To find which of 11 crystals of space group Cm has an effective electron mass of 0.291 mₑ within 0.020 mₑ, I calculated the candidates one by one using GPAW at the GLLB-SC level. Before these calculations, I relaxed the crystal structures with PBE. The minimum direct gap of each candidate is known from earlier calculations and is listed in the following table.

| candidate | minimum direct gap (eV) |
|---|---|
| Na2Bi2TeS3 | 2.415 |
| YScGa4N6 | 4.255 |
| Zn3CdO4 | 1.661 |
| Zn3Te2S | 1.192 |
| Zn5Te3Se2 | 1.534 |
| Zn2CdHgTe4 | 0.740 |
| Sc2AlGaO6 | 6.514 |
| SiGe2PbS5 | 1.913 |
| Ga3InN4 | 1.749 |
| HfSi4C5 | 2.569 |
| Ga5InN6 | 2.084 |

Earlier results for crystals of space group Cm show that those with a larger minimum direct gap mostly have a larger effective electron mass, and I used this to guide the choice. A first calculation for YScGa4N6 gave 0.382 mₑ. This is too high, so I turned to a crystal with a smaller minimum direct gap: Na2Bi2TeS3, whose minimum direct gap is 2.415 eV. It gave 0.283 mₑ. Its value matches the target of 0.291 mₑ within the tolerance, so this is the crystal I was looking for.